The task is to find the thickness of a film with (010) faces that gives Cu2GeS3 (Imm2) a mean nearest-neighbour distance of 2.219 Å, to within 0.001 Å. The mean nearest-neighbour distance is calculated with r2SCAN in the unnamed code. Calculations can be run only at the settings 5.5, 11, 16.5 and 22.1 Å.

We begin at 5.5 Å. The result is 2.200 Å. The opening run sat at one end of the range of settings. Its value is too low. This leaves only the settings on one side. The search continues with 11 Å, which yields 2.206 Å. The target is still ahead. The next setting, 22.1 Å, gives 2.226 Å. Since the target falls between the values at 11 Å and 22.1 Å, we try 16.5 Å. The result is 2.220 Å. The result falls within the tolerance around the target. The search is complete after four runs.